**Finding the share of Ge replaced by Si that gives Ge (diamond) a chosen transverse speed of sound**

Calculations with PBEsol in the unnamed plane-wave code are used to find the share of Ge replaced by Si at which the transverse speed of sound of Ge (diamond) comes to 3.341 km/s, within 0.100 km/s. For this question the available settings are 0, 37.5, 50, 87.5 and 100 %. No other values can be computed.

At 37.5 %, the first run yields 3.580 km/s.

The value is above the target, and a single run does not show which way to go. A second run at 50 % gives 3.812 km/s.

The value moved away from the target, so the search turns to 0 %, on the other side, which gives 3.006 km/s.

Between 0 % and 37.5 %, two neighbouring settings, the result passes the target of 3.341 km/s, yet neither run lands within the tolerance. The best available setting is 37.5 %, which gives 3.580 km/s. Joining the two results with a straight line suggests about 22 %.